## Locating the biaxial strain in the (001) plane at which IrRuSiGe (P4mm) reaches a target density of states near the Fermi level

Calculations with LDA in FLEUR determine the biaxial strain in the (001) plane at which IrRuSiGe (P4mm) has a density of states near the Fermi level of 0.44 states/eV per atom, to within 0.01 states/eV per atom. All crystal structures come from a prior relaxation with PBEsol. The available settings are limited to -1, -0.5, 0, +0.5 and +1 %.

Starting at 0 %, the calculation gives 0.48 states/eV per atom. The result exceeds the target, but one point does not fix the direction. Second run at +1 %: 0.55 states/eV per atom. From a straight line through the two latest results, the target is expected near -0.57 %. At -0.5 %, the nearest setting available, the result is 0.44 states/eV per atom. The run at -0.5 % meets the target of 0.44 states/eV per atom with 0.44 states/eV per atom, after three runs.